Calculations with r2SCAN in VASP 6.6.1 were run to find the biaxial strain in the (001) plane that brings the density of MgAl3 (Cmmm) to 2.458 g/cm³, within 0.008 g/cm³. Calculations can only be run at -3, -1.5, 0, +1.5 and +3 %.

The search begins at 0 %, which gives 2.526 g/cm³. It is known that stretching a crystal usually lowers its density. As the current value is too high, the next setting is +1.5 %, and it gives 2.493 g/cm³. According to a straight line through the last two runs, about +3.1 % should meet the target. The run at +3 %, the closest setting, gives 2.458 g/cm³. With this, the search is complete after three runs.